The task is to find, among 11 crystals of space group C2/m that contain carbon, one whose mean nearest-neighbour distance is 2.14 Å within 0.02 Å. The mean nearest-neighbour distance comes from PBEsol calculations in the unnamed plane-wave code, run for one candidate at a time. The mean atomic mass is already known for every candidate and is listed below.

| candidate | mean atomic mass (u) |
|---|---|
| NaLiCO3 | 14.99 |
| TaV2WC4 | 64.34 |
| Ta2CrC3 | 74.99 |
| Y2C3N6 | 27.08 |
| Ta2Nb3C5 | 70.07 |
| Ta8Nb2C5 | 112.90 |
| SiGeC | 37.58 |
| Ge3C | 57.48 |
| TaV2CrC4 | 47.86 |
| SnSe4C | 74.43 |
| TaV2MoC4 | 53.35 |

Among crystals of space group C2/m that contain carbon, a higher mean atomic mass has mostly gone with a larger mean nearest-neighbour distance in earlier results, so the next candidate is chosen accordingly.

For Ge3C, the first candidate, the result is 2.01 Å. Since the value falls short, a candidate with a higher mean atomic mass comes next. That is SnSe4C (74.43 u), which gives 2.15 Å. That matches the target within the tolerance, so the search stops with this crystal.